Which of 10 crystals of space group R3m that contain phosphorus has a minimum direct gap of 2.25 eV, within 0.05 eV? The minimum direct gap is calculated with PBE0@PBE in GPAW, one candidate at a time. The crystal structures were relaxed beforehand with PBE. The mean atomic mass of every candidate is already known and is listed below.

| candidate | mean atomic mass (u) |
|---|---|
| GaAlP2 | 40 |
| Li2ZnCdP2 | 42 |
| GaInAsP | 73 |
| Ga2AsP | 61 |
| AlBP2 | 25 |
| GaInP2 | 62 |
| Al2SbP | 52 |
| Mg2PBr | 40 |
| GaBP2 | 36 |
| AlInP2 | 51 |

The choice of the next candidate follows a trend from earlier results for crystals of space group R3m that contain phosphorus: where the mean atomic mass is higher, the minimum direct gap is mostly smaller.

1. For GaInAsP, the first candidate, the minimum direct gap is 1.36 eV.
2. Since the value is below the target, the search moves to a lower mean atomic mass. Al2SbP, at 52 u, yields 1.64 eV.
3. The value is too low. The candidate GaBP2 has a lower mean atomic mass, 36 u, and its result is 2.63 eV.
4. A straight line through the last two results puts the target at a mean atomic mass of about 42 u. Of the remaining candidates, Li2ZnCdP2 comes nearest (42 u) and gives 2.26 eV.

The search ends with this crystal.